Setting biaxial strain in the (11-20) plane to obtain a target strain normal to the plane for TiNb2MoN4 (P3m1)

This search looked for the biaxial strain in the (11-20) plane that brought the strain normal to the plane of TiNb2MoN4 (P3m1) to 0.462 %, with a tolerance of 0.060 %, using PET-MAD-S 1.6 in UPET. The set of settings at which runs could be made was restricted to -1, -0.5, +0.5 and +1 %.

At +0.5 %, the first run gave -0.289 %. Because a crystal that is stretched in a plane usually gets thinner across it, a result that was too low indicated which side to search next. The workflow ran -0.5 % and obtained 0.292 %. The last two runs, joined by a straight line, pointed to about -0.79 %. At -1 %, the closest available setting, the result was 0.598 %. No setting satisfied the tolerance. The results for the neighbouring settings -1 % and -0.5 % enclosed the target of 0.462 %, and the closer one was for -1 %, at 0.598 %. A straight line through both results crossed the target at about -0.78 %.